The density of states near the Fermi level of NaSr2OsS6 (Fm-3m) depends on the pressure. We look for the pressure at which it equals 0.83 states/eV per atom, within 0.01 states/eV per atom. All runs use PBE in SIESTA. The allowed settings are 0, 1.5, 3 and 6 GPa, and no others.

Step 1: run at 1.5 GPa. The value is 0.93 states/eV per atom. This is too high. One run alone does not tell us which way to go, so we try 3 GPa. It gives 0.89 states/eV per atom. From the last two points, a straight line predicts the target at roughly 5.2 GPa. We choose 6 GPa, which is closest. The result is 0.82 states/eV per atom. The tolerance is met. The search took three runs.